For 11 crystals that contain phosphorus, the question is which one has a mean nearest-neighbour distance of 2.298 Å within 0.040 Å. Runs use r2SCAN with VASP 6.6.1, one crystal at a time. The mean atomic mass is already known for each candidate:

| candidate | structure | mean atomic mass (u) |
|---|---|---|
| Ca2Mg4Bi3P | P3m1 | 84 |
| Al2Ga2PN3 | Cm | 33 |
| AlInAsP | Pmn2_1 | 62 |
| K4HgAsP | R3m | 66 |
| ZnCu3SiSn3P8 | C2 | 56 |
| Re3P | I-42m | 147 |
| Ta2ReMoP4 | P3m1 | 96 |
| Ga3B2P4N | R3m | 37 |
| Ga4B2SbAsP4 | C222 | 52 |
| Al4Sb3P | Cmmm | 63 |
| YP | CsCl type | 60 |

In earlier results for crystals that contain phosphorus, those whose mean atomic mass is higher mostly have a larger mean nearest-neighbour distance. The selection follows this rule, restricted to crystals that contain phosphorus. Starting with YP, the calculated mean nearest-neighbour distance is 3.009 Å. Above target, so a lower mean atomic mass is needed. Al2Ga2PN3, at 33 u, gives 1.979 Å. A straight line through the last two results puts the target at a mean atomic mass of about 41 u. Ga3B2P4N comes nearest among those left (37 u) and gives 2.004 Å. The result falls short of the target. Next is ZnCu3SiSn3P8, whose mean atomic mass is higher at 56 u, and it gives 2.312 Å. This crystal is the one that was looked for. No further candidates are checked.